For MgZnSe2 (R-3m), which strain along [0001] under uniaxial stress gives an elastic constant C13 of 42 GPa? A result within 1 GPa counts. We find out with PBEsol in Quantum ESPRESSO. The calculations can be done at -3.6, -2.4, -1.2 and 0 %. No other settings are available.

The first try is at -3.6 %, and it gives 52 GPa. The first run sat at one end of the settings, and the value was too high. There is nowhere to go but the other way. So the next run uses -1.2 %, which gives 46 GPa.

A straight line through the last two runs reaches the target at about +0.4 %. The nearest available setting is 0 %. It gives 43 GPa. This is close enough to the target of 42 GPa, and we stop after three runs.